At which pressure does the c-axis product of resistivity and mean free path of TiAl3 (I4/mmm) come to 15.07 ×10⁻¹⁶ Ω m², within 0.03 ×10⁻¹⁶ Ω m²? We answered this with PBEsol calculations in VASP 6.6.1. Only 0, 1.5, 3, 4.5 and 6 GPa are available as settings for the runs.

Starting at 0 GPa, we obtain 15.16 ×10⁻¹⁶ Ω m². The result of the first run was too high. That run used a setting at the end of the range, so only one side was left to search. With 1.5 GPa, the value was 15.05 ×10⁻¹⁶ Ω m². This is within the tolerance, and the search ends. Interpolated between runs, 15.07 ×10⁻¹⁶ Ω m² is reached at about 1.23 GPa.